Among 12 films that contain indium, I am looking for one with a work function of 3.600 eV, within 0.050 eV. I calculate the work function one candidate at a time with PBE in GPAW. Earlier calculations already provide the mean nearest-neighbour distance of each candidate. I list these values here.

\begin{tabular}{lrrr}
\hline
candidate & crystal structure & film & mean nearest-neighbour distance (Å) \\
\hline
LiIn4Cu(100) & I422 & 10.1 Å & 2.7410 \\
SrGa2In2(010) & Imm2 & 9.8 Å & 2.9018 \\
InTl(11-20) & R-3m & 8.7 Å & 3.2904 \\
InP(001) & rock salt & 5.5 Å & 2.6822 \\
InTe(001) & rock salt & 6.3 Å & 3.0411 \\
InGe2(0001) & – & 8 Å, Ge at the surface & 3.0652 \\
YIn2N3(001) & Immm & 10.0 Å & 2.2695 \\
InAgAu3(11-20) & P3m1 & 6.9 Å & 2.7843 \\
MgIn2(001) & – & 12 Å, Mg at the surface & 3.1000 \\
InBi(100) & – & 10 Å, Bi at the surface & 3.1650 \\
InCuAuSb(11-20) & P3m1 & 6.5 Å & 2.6578 \\
InAu3(100) & Pmmn & 7.2 Å & 2.9698 \\
\hline
\end{tabular}

To choose the next candidate, I relied on earlier results for films that contain indium: in these, a larger mean nearest-neighbour distance mostly comes with a smaller work function.

The first calculation, for InBi(100), gives 3.956 eV. Since the result is too high, I moved to InTl(11-20), whose mean nearest-neighbour distance is larger at 3.2904 Å. The result is 3.635 eV. This crystal is the one that matches the target of 3.600 eV, so the search is complete.